### Search among crystals that contain nitrogen for a target estimated Vickers hardness

Among 14 crystals that contain nitrogen, which one has an estimated Vickers hardness of 3.8 GPa, within 0.5 GPa? PET-OMat-S calculations in UPET 0.3.1 are run for one candidate at a time.

The formation energy of each candidate is known from earlier calculations. The table lists them.

| candidate | formation energy (eV/atom) |
|---|---|
| Al3PN2 (Cmc2_1) | −1.049 |
| Al4AsP2N (Pm) | −0.563 |
| GaAlN2 (P3m1) | −0.985 |
| Al2GaBN4 (I-4) | −0.999 |
| GaIn3As2N2 (Fmm2) | 0.031 |
| GaInBN3 (Imm2) | −0.136 |
| Ga3AsPN (P2_1) | −0.316 |
| In5AsP3N (Imm2) | −0.097 |
| Al4InP4N (R3m) | −0.467 |
| Al4PN3 (Amm2) | −0.955 |
| AlGa3In2N6 (Pm) | −0.410 |
| Al2GaInN4 (P-42m) | −0.789 |
| In4Sb2PN (Pmm2) | 0.078 |
| Ga2InAsN2 (P3m1) | −0.092 |

For crystals that contain nitrogen, earlier results indicate that the estimated Vickers hardness is mostly lower where the formation energy is higher. The search uses this to decide which candidate to try.

1. GaInBN3 is calculated first. It gives 10.8 GPa.
2. Too high, so the search moves to a higher formation energy. In4Sb2PN has 0.078 eV/atom and gives 2.9 GPa.
3. Linear estimate: a formation energy of about 0.054 eV/atom. Nearest remaining candidate: GaIn3As2N2, with 0.031 eV/atom. Result: 5.0 GPa.

No match found. Going by the results so far and the search rule, the wanted crystal should have a formation energy from 0.031 eV/atom to 0.078 eV/atom. No untried candidate has a formation energy in this range. The closest result was 2.9 GPa, for In4Sb2PN.